The question is at which biaxial strain in the (0001) plane the in-plane stress of Si3C (R3m) reaches 2.1 GPa, within 0.3 GPa. It is answered by PBEsol calculations in SIESTA. The runs are restricted to -2.4, -1.2, +1.2 and +2.4 %.

The first run is made at -1.2 %, and -2.4 GPa is obtained. Because more stretching needs more tensile stress, a value that is too low indicates on which side the next setting should lie. The setting +1.2 % was taken and yielded 1.3 GPa. The last step went the right way but not far enough, so +2.4 % is tried next. It gives 2.0 GPa. With this, the target of 2.1 GPa is met within the tolerance, and the search is ended.